Among 10 crystals of space group I-4, I looked for one with an elastic constant C44 of 86.8 GPa (within 4.0 GPa), calculating candidates one by one with PET-OMat-S+D3(BJ) in UPET.

The table below gives the mean nearest-neighbour distance of the candidates, taken from earlier calculations.

| candidate | mean nearest-neighbour distance (Å) |
|---|---|
| In5AsP4 | 2.56 |
| GeSn5C4 | 2.24 |
| MgCdSn2As4 | 2.61 |
| Hg5Te4Se | 2.76 |
| In4SeC2S | 2.30 |
| HfSi5N8 | 1.76 |
| Ga4InAsP4 | 2.39 |
| Mg2SiSnN4 | 1.88 |
| Ga4SeC2S | 2.10 |
| ZnCu2GeSe4 | 2.40 |

The choice of the next candidate is guided by earlier results for crystals of space group I-4, in which a larger mean nearest-neighbour distance mostly coincided with a lower elastic constant C44.

The first candidate is Hg5Te4Se, with a calculated elastic constant C44 of 20.0 GPa. Too low, so GeSn5C4 was next, as its mean nearest-neighbour distance of 2.24 Å is smaller. The result was 89.0 GPa. This crystal is accordingly the one that was being looked for, and no further candidates need to be examined.